Looking among 13 crystals that contain silicon for an effective hole mass of 2.6 mₑ within 0.1 mₑ. Effective hole mass is calculated for one candidate at a time, with PBE in VASP.

The table gives the band gap of each candidate, taken from earlier calculations.

```json
[
  {"candidate": "ScInSiGeO7 (P1)", "band gap (eV)": 3.14},
  {"candidate": "ZrSi3Ge2N8 (Pm)", "band gap (eV)": 2.30},
  {"candidate": "NaLiSiH6 (F-43m)", "band gap (eV)": 1.54},
  {"candidate": "ZrHfSi2N4O2 (P1)", "band gap (eV)": 2.95},
  {"candidate": "Hf2SiGeO8 (C2/m)", "band gap (eV)": 1.52},
  {"candidate": "HfSiSn2O8 (C2/m)", "band gap (eV)": 2.11},
  {"candidate": "Sc2Al2SiO8 (Cm)", "band gap (eV)": 3.51},
  {"candidate": "HfTiSi2N4O2 (P1)", "band gap (eV)": 2.47},
  {"candidate": "Ga2SiO5 (Pnma)", "band gap (eV)": 3.14},
  {"candidate": "Si2SnCO8 (Pmmm)", "band gap (eV)": 0.32},
  {"candidate": "HfCdSi2O7 (C2)", "band gap (eV)": 3.63},
  {"candidate": "Si9Sn (I-4)", "band gap (eV)": 0.62},
  {"candidate": "Si13Ge (R3m)", "band gap (eV)": 0.55}
]
```

In earlier results for crystals that contain silicon, the effective hole mass is mostly larger when the band gap is larger. This is used to pick candidates.

First candidate: HfTiSi2N4O2, effective hole mass 1.4 mₑ. That is too low, so the next candidate has a larger band gap: HfCdSi2O7, with 3.63 eV. It gives 2.6 mₑ. This crystal lies within tolerance of the target, and the search is complete.